Determination of the strain along [010] under uniaxial stress at which ZrHfTi2O8 (Cm) attains a specified density

At what strain along [010] under uniaxial stress does the density of ZrHfTi2O8 (Cm) reach 5.224 g/cm³, within 0.004 g/cm³? Calculations with PBEsol in GPAW 26.7.0 are used to answer this. Runs can be performed only at -3, -2, -1 and 0 %.

The first calculation, at 0 %, yields 5.171 g/cm³. The search has so far produced a value that is too low. Because stretching a crystal usually lowers its density, it proceeds to -1 %, where the result is 5.196 g/cm³. The straight line through the two most recent results meets the target at about -2.1 %. The nearest possible setting is -2 %, and it gives 5.223 g/cm³. This falls within the tolerance of the target, so the search ends.

All runs are summarised in the table below, in chronological order.

```
strain (%),density (g/cm³)
0,5.171
-1,5.196
-2,5.223
```